Worked exercise: using PET-OMat-S in UPET, determine the strain along [100] under uniaxial stress for which the density of HfTa2NbC4 (Cmmm) equals 12.247 g/cm³ to within 0.020 g/cm³. It should be borne in mind that the computations are limited to -3, -1.5, 0, +1.5 and +3 %.

At +3 % the calculation gives 12.065 g/cm³. Our value is too low at this stage. Since stretching a crystal usually lowers its density, the next setting to try is +1.5 %, and it gives 12.154 g/cm³.

The straight line through the last pair of points crosses the target at about -0.1 %, so the next run is at 0 %, the nearest setting. It yields 12.242 g/cm³. This meets the target of 12.247 g/cm³ within the tolerance, and the search ends after three runs.

The runs described above are listed in the table below, in the order in which they were carried out.

```
strain (%)  density (g/cm³)
3                    12.065
1.5                  12.154
0                    12.242
```